Runs with PBEsol in the unnamed code were made to find the biaxial strain in the (001) plane at which ZrCoN2Cl (F222) had a mean nearest-neighbour distance of 2.003 Å, within 0.001 Å. Only the settings 0, +1.2, +2.4 and +3.6 % were available for the runs.

The search began at 0 %, which gave 1.985 Å. The current value was too low, and stretching a crystal usually moves its atoms apart. Accordingly, +2.4 % was chosen as the next setting. Its run gave 1.997 Å. Following a straight line through the last two points, the target was expected at about +3.6 %. The next run, at +3.6 %, gave 2.003 Å. With the result within the tolerance around the target of 2.003 Å, the search was complete after three runs.